The aim is to find which of 8 films that contain antimony has a maximum atomic spin moment of 2.432 μB, within 0.050 μB. The maximum atomic spin moment is calculated with PBE in SIESTA 5.4.2, one candidate at a time. All structures had been relaxed with PBEsol before these calculations. Earlier calculations provide the densities of states near the Fermi level below for the candidates.

| candidate | crystal structure | film | DOS within 0.2 eV of the Fermi level (states/eV per atom) |
|---|---|---|---|
| MnPtSb2(11-20) | – | 8 Å, Pt at the surface | 0.57 |
| Mn2NiAuSb2(11-20) | R3m | 6.4 Å | 0.50 |
| TiMnSb2(11-20) | – | 8 Å, Ti at the surface | 0.79 |
| Ba3Mn6Sb2P4(101) | – | 11 Å, Sb at the surface | 0.69 |
| CrSb2(001) | Pnnm | 6.3 Å | 0.54 |
| FeSb(10-10) | NiAs type | 3.4 Å | 1.12 |
| MnSb(11-20) | NiAs type | 4.0 Å | 0.61 |
| MnNiSb2(11-20) | – | 8 Å, Ni at the surface | 0.74 |

In films that contain antimony, earlier results link a higher density of states near the Fermi level mostly to a smaller maximum atomic spin moment. This trend guides which candidate comes next. The first candidate is MnPtSb2(11-20), with a maximum atomic spin moment of 2.583 μB. This is too high, so a crystal with a higher density of states near the Fermi level is next: MnSb(11-20), at 0.61 states/eV per atom. It gives 3.161 μB. With MnSb(11-20), the result moved away from the target despite its density of states near the Fermi level. The density of states near the Fermi level is thus only a partial guide, and the search proceeds. To lower the result, TiMnSb2(11-20) is chosen for its higher density of states near the Fermi level of 0.79 states/eV per atom. It gives 3.018 μB. Too high, so we move to a higher density of states near the Fermi level: FeSb(10-10), with 1.12 states/eV per atom, gives 2.403 μB. With the target of 2.432 μB met within tolerance, this crystal ends the search. In total, four runs were made.